Calculations with PBEsol in GPAW are used to find the strain along [010] under uniaxial stress at which Si4Ge3C (Amm2) has a volume per atom of 18.509 Å³, to within 0.008 Å³. Calculations are available for -1, -0.5, 0, +0.5 and +1 % only.

Starting at 0 %, a value of 18.433 Å³ is obtained. The result is too low, and stretching a crystal usually gives it more volume. The next setting is therefore +0.5 %, for which 18.472 Å³ is obtained. Linear estimation from the last two results gives about +0.97 %. At +1 %, the nearest setting available, 18.513 Å³ is obtained. The target is thus met within the tolerance after three runs.